Matching a wanted minimum direct gap among crystals that contain zirconium

The question is which of 11 crystals that contain zirconium has a minimum direct gap of 1.826 eV, within 0.050 eV. The minimum direct gap is calculated with HSE06+D3 in VASP 6.6.1, for one candidate at a time.

The table lists each candidate with its mean atomic mass, which is already known.

```json
[
  {"candidate": "Zr3SeS5", "structure": "R3", "mean atomic mass (u)": 57.0},
  {"candidate": "Zr2Sn2SeS7", "structure": "P3m1", "mean atomic mass (u)": 60.3},
  {"candidate": "Zr3HfSe12", "structure": "Cm", "mean atomic mass (u)": 87.5},
  {"candidate": "ZrSe2", "structure": "R-3m", "mean atomic mass (u)": 83.1},
  {"candidate": "ZrHf4S10", "structure": "C2/m", "mean atomic mass (u)": 75.1},
  {"candidate": "ZrSn3Se8", "structure": "P-3m1", "mean atomic mass (u)": 89.9},
  {"candidate": "Zr2PtS6", "structure": "P-31m", "mean atomic mass (u)": 63.3},
  {"candidate": "ZrS2", "structure": "CdI2 type", "mean atomic mass (u)": 51.8},
  {"candidate": "ZrS3", "structure": "P2_1/m", "mean atomic mass (u)": 46.9},
  {"candidate": "ZrCu2Cl6", "structure": "R-3", "mean atomic mass (u)": 47.9},
  {"candidate": "ZrSn3Se8", "structure": "P2/m", "mean atomic mass (u)": 89.9}
]
```

Among crystals that contain zirconium, the mean atomic mass and the minimum direct gap mostly move in opposite directions. So a higher mean atomic mass points to a smaller minimum direct gap. This guides the next choice.

The first candidate is ZrCu2Cl6. Its minimum direct gap comes out as 3.180 eV. Since this is too high, Zr3HfSe12 is chosen next. Its mean atomic mass, 87.5 u, is higher. It gives 1.391 eV. On a straight line through the last two points, the target lies at a mean atomic mass of about 77.9 u. ZrHf4S10, with 75.1 u, is nearest among those left. Its result is 1.930 eV. This lies above the target. A crystal with a higher mean atomic mass is tried next: ZrSe2, at 83.1 u. The result is 1.851 eV. The result for ZrSe2 is 1.851 eV. This meets the target.